For Ti2PtIrSi4 (Pm), the biaxial strain in the (100) plane is sought that brings the in-plane stress to 8.24 GPa, within 0.90 GPa, using SCAN calculations in VASP. Only the settings -3, -1.5, +1.5 and +3 % can be computed.

A first calculation at -3 % returns -9.91 GPa. It is known that more stretching needs more tensile stress. The value so far is too low, so the search continues with +1.5 %, which yields 4.15 GPa. A straight line through the two latest results meets the target near +2.8 %, so the next run uses +3 % and gives 8.30 GPa. Result: +3 %, giving 8.30 GPa, which meets the target after three runs.